The question was at which biaxial strain in the (001) plane the band gap of Sr2P2CCl2 (C2/m) would reach 1.552 eV, within 0.005 eV. Calculations with PBE in VASP were used to answer it. Calculations could be performed at -3, -2, -1 and 0 %, and at these settings alone.

At 0 %, the first calculation yielded 1.624 eV.

The first run used the extreme setting at one end of the available range, and its value was already too high. Only settings on one side of it could therefore bring the value down, and the next run used −1 %, which gave 1.589 eV.

By a linear estimate through the last two points, the target lay at about −2.1 %. At −2 %, the nearest setting that could be used, the result was 1.555 eV.

The result at −2 %, 1.555 eV, was close enough to 1.552 eV, and the search stopped there.